## Reaching a set lattice parameter b in Ru2SiGe (P2_1) by varying the pressure

I looked for the pressure at which the lattice parameter b of Ru2SiGe (P2_1) hits 4.7384 Å (tolerance 0.0020 Å), using PBEsol in GPAW. Runs are only available at 0, 1.5, 3 and 4.5 GPa.

The first run, at 3 GPa, gives 4.7429 Å.

Pressure usually shortens the lattice parameters. With the current value too high, that points to 4.5 GPa, and the run there gives 4.7327 Å.

There is no setting that hits 4.7384 Å. It falls between the results of the adjacent settings 3 GPa and 4.5 GPa, both outside the tolerance. Closest: 3 GPa, with 4.7429 Å. By linear interpolation the target corresponds to about 3.7 GPa.